For CdSiAs2 (I-42d), the biaxial strain in the (100) plane is sought at which the volume per atom comes to 24.45 Å³ (within 0.04 Å³). Calculations with HSE06 in the unnamed plane-wave code were used for this. Runs can only be performed at the following settings: -1, 0, +1 and +2 %.

Starting at 0 %, the result is 23.99 Å³. The value so far is too low. Since stretching a crystal usually gives it more volume, the next run uses +1 %, which gives 24.23 Å³. From a straight line through the two most recent results, the target should be met near +1.9 %. The run was made at +2 %, the nearest possible setting, giving 24.47 Å³. This falls within the tolerance, so the search is complete after three runs.